This brief looks among 11 crystals that contain oxygen for one with a longitudinal speed of sound of 5.556 km/s, with a tolerance of 0.100 km/s. Runs use PBEsol in VASP, one candidate at a time.

Earlier calculations give the volume per atom of each candidate:

| candidate | structure | volume per atom (Å³) |
|---|---|---|
| NaNO3 | R-3c | 12.412 |
| HfTiO4 | I4_1md | 11.346 |
| MgZnO2 | R-3m | 9.542 |
| Sr2ScTaO6 | Amm2 | 13.217 |
| LaY2Cu3O6 | C2/m | 15.909 |
| ZrHfTiSiO8 | Imm2 | 10.785 |
| ZrSiO4 | I4_1/amd | 10.924 |
| TiSiSn2O8 | P-1 | 10.559 |
| Ba3SrO4 | Pm-3m | 19.829 |
| SrCaNb2O6 | Fm-3m | 12.795 |
| Cu7AgO4 | R-3m | 13.168 |

Among crystals that contain oxygen, a larger volume per atom has mostly gone with a lower longitudinal speed of sound in earlier results. This guides which candidate I try next.

I start with SrCaNb2O6, which gives 7.431 km/s. The result is above the target. Next is LaY2Cu3O6, whose volume per atom is larger at 15.909 Å³. It gives 5.588 km/s. This crystal fits the requirement. Search complete.